## Matching a wanted lattice parameter a within a set of crystals of space group R-3m that contain carbon

The target is a lattice parameter a of 3.2752 Å, within 0.0100 Å, and the candidates are 8 crystals of space group R-3m that contain carbon. Calculations with r2SCAN+rVV10 in the unnamed plane-wave code are run for one of them at a time. The following table shows the mean atomic mass, which is known for every candidate.

| candidate | mean atomic mass (u) |
|---|---|
| Ti2GaC | 44.4 |
| V2GaC | 45.9 |
| Nb2GaC | 66.9 |
| Ti2CN | 30.4 |
| C | 12.0 |
| Hf2GaC | 109.7 |
| CdCN2 | 38.1 |
| ZrTaC2 | 74.0 |

Among crystals of space group R-3m that contain carbon, a higher mean atomic mass has mostly gone with a larger lattice parameter a in earlier results. We use this to decide which candidate to try.

For ZrTaC2, the first candidate, the lattice parameter a is 3.2247 Å. The result falls short of the target. Next comes Hf2GaC, with a higher mean atomic mass of 109.7 u, and it gives 3.2685 Å. That matches the target of 3.2752 Å, so this crystal is the one sought.